The aim is the pressure at which AlCo (CsCl type) has a Fermi velocity of 3.292 ×10⁵ m/s, to within 0.020 ×10⁵ m/s. Calculations use vdW-DF-cx in VASP 6.6.1. The choice is limited to 0, 5, 10 and 15 GPa, since calculations are possible at these settings and at no others.

The search begins at 15 GPa, with a result of 3.491 ×10⁵ m/s.

The search began at the limit of the available settings, and the result there was too high. With only one direction left open, the next run took 5 GPa and returned 3.289 ×10⁵ m/s.

Since the result is within the tolerance, the search ends.